The aim is to find which of 11 crystals that contain germanium has an effective hole mass of 0.39 mₑ, within 0.07 mₑ. The effective hole mass is calculated with LDA in Quantum ESPRESSO 7.5, one candidate at a time. The atomic positions and cell shapes were optimized in advance with another method, PBE.

Earlier calculations give the band gap of each candidate, as listed in the following table.

| candidate | band gap (eV) |
|---|---|
| HfSi2GeO8 (I-4m2) | 1.2 |
| Si2GePbN4O2 (P1) | 1.5 |
| ZrPtGe (half-Heusler) | 1.2 |
| CaHgGeSe3 (P-6) | 0.6 |
| Hf3Ge3N8 (P-6) | 1.3 |
| HfPtGe (half-Heusler) | 0.9 |
| Hf2SiGeO8 (I-4) | 4.3 |
| TiPtGe (half-Heusler) | 0.8 |
| ScInSiGeO7 (P1) | 3.0 |
| SiGe3O8 (C2) | 3.5 |
| ScInGe2O7 (C2) | 2.6 |

In earlier results for crystals that contain germanium, those with a larger band gap mostly had a larger effective hole mass. The search relies on this trend when choosing candidates.

The first calculation is made for ScInGe2O7 and yields 1.51 mₑ. This is too high, so the next candidate should have a smaller band gap: HfPtGe, with 0.9 eV. It gives 0.28 mₑ. This is too low, so the next candidate should have a larger band gap: ZrPtGe, with 1.2 eV. It gives 0.36 mₑ. Since this result is within the tolerance of the target value, the search among the candidates is complete.